We determine the biaxial strain in the (001) plane at which the Fermi velocity of TaRuWMo (F-43m) reaches 3.94 ×10⁵ m/s to within 0.02 ×10⁵ m/s, using PBEsol calculations performed with VASP. The set of settings at which runs were possible comprises 0, +1, +2 and +3 % and no others.

The first run, at 0 %, gives 4.01 ×10⁵ m/s. A result that is too high at the outermost setting leaves only one direction open. The subsequent run therefore used +2 %, for which the value was 3.75 ×10⁵ m/s. A linear estimate based on the last two runs places the target near +0.5 %. The closest available setting is +1 %, which yields 3.90 ×10⁵ m/s. The search concludes without a suitable setting. Between the neighbouring settings 0 % and +1 % the result passes through the target of 3.94 ×10⁵ m/s, yet neither value is within the tolerance. Of the two, +1 % comes closest, with 3.90 ×10⁵ m/s, and a linear estimate places the target at roughly +0.6 %.